**Identifying a candidate with the required band gap among crystals of 5 elements**

Which of 12 crystals of 5 elements has a band gap of 0.537 eV, within 0.090 eV? To answer this, candidates are calculated one after another using r2SCAN+rVV10 in VASP 6.6.1. The geometries used here are not relaxed with the same method as the properties. They come from an earlier relaxation with r2SCAN.

The mean atomic mass is already known for every candidate and is listed below.

| candidate | structure | mean atomic mass (u) |
|---|---|---|
| TaVMo8Si3Ge3 | C2 | 81.4 |
| Ti2Cr2CuAgS8 | Imm2 | 44.8 |
| Mg2Ge2Te3Se2S | Cm | 76.7 |
| Cd2GeSnAsP3 | P1 | 73.0 |
| Y2Re4SiGeC2 | Amm2 | 104.7 |
| Hf2TaNbWC5 | Cm | 87.5 |
| Al3Ga2InSb4P2 | C2 | 73.7 |
| CdCu2SiSeS3 | Cm | 55.3 |
| Y2Sc2AlInN6 | Cm | 41.1 |
| KLaHfTiO6 | F-43m | 50.0 |
| KHgCO3F | P-6m2 | 45.5 |
| YZn2InSi2N6 | P1 | 39.6 |

Among crystals of 5 elements, a higher mean atomic mass has mostly gone with a smaller band gap in earlier results. This trend is used to choose which candidate to try.

First to be calculated is CdCu2SiSeS3, with a band gap of 1.223 eV.

This is too high, so a crystal with a higher mean atomic mass comes next: Cd2GeSnAsP3, whose mean atomic mass is 73.0 u. It gives 0.729 eV.

A straight line through the two most recent results gives an estimated mean atomic mass of 79.9 u for the target. TaVMo8Si3Ge3, whose mean atomic mass of 81.4 u is the nearest available, gives 0.000 eV.

This is too low, so a crystal with a lower mean atomic mass comes next: Al3Ga2InSb4P2, whose mean atomic mass is 73.7 u. It gives 0.578 eV.

The result is within tolerance of the target, which identifies this as the crystal sought.